Picking one of the crystals that contain iron by its maximum zone-centre phonon frequency without LO shift

We search 13 crystals that contain iron for a maximum zone-centre phonon frequency without LO shift of 184.12 cm⁻¹, allowing 10.00 cm⁻¹ either way. One candidate at a time, the maximum zone-centre phonon frequency without LO shift is calculated with SevenNet-0 in SevenNet 0.13.0.

The following table gives the known mean atomic mass for every candidate.

```
candidate                  mean atomic mass (u)
MnFe4W (P6_3mc)                           77.03
LaFeS3 (cubic perovskite)                 58.19
BaCdFeH6 (F-43m)                          34.63
MgFeGe (P-62m)                            50.93
MnFeCoPt (Pmmm)                           91.20
FeCoNi2 (Pmm2)                            58.04
MnFeNi5Pt (Immm)                          74.92
BeFeNi2 (P4/mmm)                          45.56
Fe2Co3Cu2Pt7 (P4mm)                      127.22
Fe4Ni5Pt (P2/m)                           71.19
FeF2 (rutile)                             31.28
FeCo9 (P-6m2)                             58.62
Mn2FePt9 (P4/mmm)                        160.12
```

We can use what earlier results tell us about crystals that contain iron. In these, the ones with a higher mean atomic mass mostly have a lower maximum zone-centre phonon frequency without LO shift, and this steers the search.

The first candidate is MnFe4W, and its maximum zone-centre phonon frequency without LO shift comes out at 398.50 cm⁻¹. The result is above the target. We therefore move to a higher mean atomic mass and try Fe2Co3Cu2Pt7 (127.22 u), which gives 243.55 cm⁻¹. A linear estimate from the last two results suggests a mean atomic mass of roughly 146.47 u. Mn2FePt9, with 160.12 u, is the nearest candidate left, and its result is 180.39 cm⁻¹. This is the crystal we were looking for.